**Tuning the mean nearest-neighbour distance of TiMo3Ge8 (Pm) by strain along [100] under uniaxial stress**

The question addressed here is at which strain along [100] under uniaxial stress the mean nearest-neighbour distance of TiMo3Ge8 (Pm) equals 2.582 Å to within 0.001 Å. Calculations with PBEsol in GPAW 26.7.0 are used to answer it. The available runs are restricted to the settings -3, -2, -1 and 0 %.

The first run, at 0 %, gives 2.586 Å. It is known that stretching a crystal usually moves its atoms apart. With the present value too high, the appropriate next setting is -2 %, and it gives 2.579 Å. From the last two runs, a linear estimate puts the target at approximately -1.1 %. The next run is therefore at -1 %, the nearest setting available, and gives 2.583 Å. This lies within the tolerance, and the search is complete after three runs.

The following table summarises every run in the order in which it was carried out.

```
strain (%)  mean nearest-neighbour distance (Å)
0                                         2.586
-2                                        2.579
-1                                        2.583
```